Searching among crystals of three elements for a crystal with a chosen band gap

The aim is to find which of 13 crystals of three elements has a band gap of 3.3 eV, within 0.2 eV, calculating one candidate at a time with HSE06@PBE in GPAW. The crystal structures used here had been relaxed beforehand with PBE.

Known values of mean atomic mass for the candidates are collected below.

\begin{tabular}{lr}
\hline
candidate & mean atomic mass (u) \\
\hline
TaAlO4 (Pc) & 45 \\
Ag3IBr2 (P-3m1) & 102 \\
TaNbS5 (Pmn2\_1) & 62 \\
LiGaS2 (I-42d) & 35 \\
NaLiO (half-Heusler) & 15 \\
ZnHF (half-Heusler) & 28 \\
CsClO4 (F-43m) & 39 \\
NaSbO3 (R-3) & 39 \\
PbAs2S4 (Pnma) & 69 \\
ZrHfSe4 (I-4m2) & 98 \\
ZnGeO3 (C2/c) & 37 \\
Ba2SO (P3m1) & 81 \\
Cd2HgS3 (P6\_3mc) & 87 \\
\hline
\end{tabular}

For crystals of three elements, earlier results indicate that band gap mostly falls where mean atomic mass is higher. The search uses this to pick candidates. A first calculation on LiGaS2 yields 3.8 eV. Since the result is too high, TaAlO4 is chosen next for its higher mean atomic mass of 45 u, and it gives 5.2 eV. The result for TaAlO4 moved away from the target, against the rule of thumb, so mean atomic mass is not all that counts. The search goes on. Since the result is above the target, Ba2SO is chosen next for its higher mean atomic mass of 81 u. Its result is 3.4 eV. That matches 3.3 eV closely enough, so the search stops after three runs.